The search covers 14 films with (10-10) faces, looking for a surface energy of 0.5 J/m² within 0.1 J/m², and each candidate is calculated individually with PET-MAD-S 1.6 in UPET. For each candidate, the mean nearest-neighbour distance is known from previous calculations and is shown below.

```
candidate          crystal structure    film  mean nearest-neighbour distance (Å)
Al6Cu2Ru(10-10)                P-3m1   7.1 Å                                 2.43
Pd2Ge(10-10)                   P-62m  11.6 Å                                 2.49
NbSiC2(10-10)                 P6_3mc  13.7 Å                                 1.92
TiTa2C3(10-10)                 P-3m1   5.4 Å                                 2.01
PdTe2(10-10)               CdI2 type  14.2 Å                                 2.68
Li2Ga4PtRh(10-10)               R-3m   6.3 Å                                 2.55
ZnS(10-10)                  wurtzite   9.8 Å                                 2.27
TaSiC2(10-10)                 P6_3mc  11.1 Å                                 1.93
AlN(10-10)                  wurtzite  16.2 Å                                 1.85
IrTe2(10-10)               CdI2 type   3.4 Å                                 2.59
BN(10-10)                   wurtzite  11.0 Å                                 1.51
Pd2As(10-10)                   P-62m  17.3 Å                                 2.50
AlAs(10-10)                 wurtzite  13.9 Å                                 2.43
GaSb(10-10)                 wurtzite  14.9 Å                                 2.63
```

Among films with (10-10) faces, earlier results indicate that a larger mean nearest-neighbour distance usually goes with a lower surface energy. That trend is used to guide the search.

TiTa2C3(10-10) was calculated first and gives a surface energy of 4.0 J/m². The result is too high, so a crystal whose mean nearest-neighbour distance is larger comes next. That is PdTe2(10-10) (2.68 Å), which gives 0.3 J/m². A straight line through the last two results puts the target at a mean nearest-neighbour distance of about 2.64 Å. Of the remaining candidates, GaSb(10-10) comes closest at 2.63 Å, and it gives 0.5 J/m². This is the one we were after, which ends the search after three runs.